We ask at which biaxial strain in the plane normal to [001] the shortest interatomic distance of TlBr (CsCl type) reaches 3.397 Å, within 0.002 Å, and answer this with PBEsol calculations in the unnamed code. No settings other than -3, -2.5, -2, -1.5, -0.5, 0, +0.5, +1.5, +2, +2.5 and +3 % were considered in the runs.

Starting at 0 %, the result is 3.390 Å. The current value is too low, and the physics offers a clear guide here: stretching a crystal usually moves its atoms apart. Following this, the search turns to +3 %, where the value is 3.433 Å. A linear estimate from the last two results places the target near +0.49 %. We therefore run at +0.5 %, the closest available setting, and obtain 3.396 Å. This meets the target of 3.397 Å within the tolerance, which concludes the search after three runs.